Finding the pressure at which Co3RuSi8 (C2/m) reached a chosen density

We searched for the pressure at which Co3RuSi8 (C2/m) had a density of 5.319 g/cm³, allowing a deviation of 0.008 g/cm³. All runs used PBE in CP2K 2026.2. We could only run calculations at 0, 1.5, 3, 4.5 and 6 GPa, so we limited the search to these settings.

At 0 GPa, the first calculation gave 5.188 g/cm³. At this point the value was too low. We knew that pressure raises the density, so we chose 1.5 GPa as the next setting, on the side that this pointed to. It gave 5.231 g/cm³. We drew a straight line through the last two results. It crossed the target at about 4.6 GPa, so we ran the nearest available setting, 4.5 GPa, and got 5.314 g/cm³. The value lay within the tolerance, and the search was complete after three runs.

The following table summarizes each run described above, from the first to the last.

| pressure (GPa) | density (g/cm³) |
|---|---|
| 0 | 5.188 |
| 1.5 | 5.231 |
| 4.5 | 5.314 |